Which of 12 crystals of space group R3m has a density of states near the Fermi level of 0.751 states/eV per atom, to within 0.020 states/eV per atom? I answer it with r2SCAN in VASP, one candidate after another. Before these calculations, PBE+D3(BJ) serves to relax the crystal structures.

For each candidate, the mean atomic mass is already known. The table gives it.

```
candidate  mean atomic mass (u)
SnBi2P2I2                121.77
CdGeS3                    56.24
SnSeS                     76.58
MgMnPCl                   36.42
ReTeSe                   130.93
AlAuPCl                   72.59
InGeSbSe4                 89.30
ReTeS                    115.29
AlAuPBr                   83.71
NbSbI                    113.86
AlAuPI                    95.46
VTeSe                     85.84
```

Earlier results for crystals of space group R3m show that those with a higher mean atomic mass mostly have a higher density of states near the Fermi level, and I use that to guide the choice.

First comes InGeSbSe4. Its density of states near the Fermi level is 0.326 states/eV per atom. The result falls short, so a crystal with a higher mean atomic mass comes next. For ReTeSe (130.93 u) I get 0.755 states/eV per atom. This meets the target 0.751 states/eV per atom within the tolerance, and the search ends with this crystal.